# Adjusting the share of Sn replaced by Ge to bring SnO2 (rutile) to a target heat capacity at 300 K

Aim: find the share of Sn replaced by Ge at which SnO2 (rutile) has a heat capacity at 300 K of 18.69 J/(K·mol of atoms) (tolerance 0.07 J/(K·mol of atoms)). Method: PBEsol, run in VASP. Only 0, 25, 50, 75 and 100 % can be run, and nothing else is available.

Starting at 75 % gives 18.00 J/(K·mol of atoms).

Result below target, direction not yet known. A further run at 50 % gives 18.38 J/(K·mol of atoms).

A straight line through the last two runs reaches the target at about 30 %. Nearest available setting is 25 %, which gives 18.65 J/(K·mol of atoms).

That meets the target of 18.69 J/(K·mol of atoms) within tolerance. No further runs needed.